## Matching a required maximum zone-centre phonon frequency without LO shift among crystals of space group P3m1

Here the task is to find, among 11 crystals of space group P3m1, a crystal with a maximum zone-centre phonon frequency without LO shift of 743.7 cm⁻¹, within 10.0 cm⁻¹. The maximum zone-centre phonon frequency without LO shift is calculated in UPET 0.3.1 with PET-OMat-S, candidate by candidate.

For each candidate the volume per atom is already known from earlier work of this kind and appears in the table that follows.

```
candidate,volume per atom (Å³)
Al2GaCu2,15.0
VSnPbC,21.4
In2Ni2Bi,19.9
ZnHgSeS,25.2
Mg2ZnTe2S,29.3
Al2BAs2P,19.5
EuSnN2,18.5
Zr3V3C4,13.3
NaLiS2,19.7
WMoSi,15.2
NbAl2Mo3N6,9.7
```

Since earlier results for crystals of space group P3m1 mostly pair a larger volume per atom with a lower maximum zone-centre phonon frequency without LO shift, the candidates are chosen accordingly.

The search starts with Mg2ZnTe2S, which gives 355.1 cm⁻¹. The value falls short of the target, so the search moves to a smaller volume per atom, taking EuSnN2 (18.5 Å³). Its result is 577.5 cm⁻¹. A linear estimate from the last two results places the target near a volume per atom of 10.4 Å³. The closest remaining candidate is NbAl2Mo3N6, at 9.7 Å³, which yields 739.4 cm⁻¹. With this result the search is complete after three runs, and this crystal is the one sought.